# How to find the biaxial strain in the (001) plane that gives CoNi2Cu (P4mm) a wanted mean nearest-neighbour distance

We want to find the biaxial strain in the (001) plane at which CoNi2Cu (P4mm) has a mean nearest-neighbour distance of 2.4187 Å, allowing 0.0030 Å either way. Each run is a calculation with PBE in VASP. Runs are available at -3, -2, -1 and 0 % and at no other settings.

We start at 0 % and get 2.4787 Å. The result is too high, and stretching a crystal usually moves its atoms apart. Following that, we choose −1 % for the next run and obtain 2.4674 Å. We are closer but not there yet. A run further on, at −2 %, gives 2.4432 Å. A linear estimate from the last two runs points to about −3.0 %. The nearest setting available is −3 %, and there the result is 2.4183 Å. This lies within the tolerance, so we are done.